### Matching a target change in volume per atom within point defects in crystals that contain hafnium

Problem: from 13 point defects in crystals that contain hafnium, find a crystal with a change in volume per atom of -3.4 % (tolerance 0.2 %). The change in volume per atom is computed with PBE+D3(BJ) in VASP for one candidate at a time. Values of distance to the site's neighbours, known from earlier calculations, are as follows for each candidate.

| candidate | crystal structure | defect | mean distance to neighbours (Å) |
|---|---|---|---|
| Hf2TiSe6 | C2/m | 25% In | 2.743 |
| HfTeS | P-6m2 | Cl-doped, cell of 24 atoms | 2.752 |
| Hf4TeSe7 | Pm | 7.14% Bi | 3.024 |
| Hf3ReS8 | P-6m2 | Sb-doped, cell of 36 atoms | 2.670 |
| ZrHfSe3S | P3m1 | Te-doped, cell of 24 atoms | 2.864 |
| ZrHfSeS3 | P3m1 | P-doped, cell of 36 atoms | 2.552 |
| ZrHfS4 | P-3m1 | Sb-doped, cell of 24 atoms | 2.588 |
| HfTaW2Se8 | P-6m2 | 12.5% P | 2.641 |
| ZrHfCl8 | P2 | Te-doped, cell of 30 atoms | 2.928 |
| ZrHfSe4 | P2_1/m | 12.5% P | 2.562 |
| ZrHf3Se2S6 | Cm | I-doped, cell of 24 atoms | 2.924 |
| HfSn2SeS5 | P3m1 | P-doped, cell of 36 atoms | 2.616 |
| HfSnSe3S | P3m1 | N-doped, cell of 24 atoms | 2.184 |

For point defects in crystals that contain hafnium, earlier results indicate that a larger distance to the site's neighbours mostly goes with a larger change in volume per atom. The search uses this relation.

The calculation for Hf2TiSe6 with 25% In, the first candidate, gives a change in volume per atom of 0.9 %.

This is too high, so a crystal with a smaller distance to the site's neighbours is taken next: N-doped HfSnSe3S, with 2.184 Å. It gives -3.3 %.

This crystal is the one sought, and the search ends.